## Reaching a target lattice parameter b for TiTaAl2 (Pmmm) by varying the pressure

This section asks which pressure gives TiTaAl2 (Pmmm) a lattice parameter b of 4.050 Å, within 0.003 Å. Each run is an r2SCAN+rVV10 calculation in VASP. Runs are only possible at the following settings: 0, 1.5, 3 and 6 GPa.

We start at 1.5 GPa, which gives 4.064 Å. It is well established that pressure usually shortens the lattice parameters. With the current value too high, the sensible next choice is 6 GPa, and it yields 4.020 Å. A linear estimate through the two most recent results points to about 2.9 GPa. At 3 GPa, the nearest setting available, we get 4.050 Å. The result falls within the tolerance, which completes the search in three runs.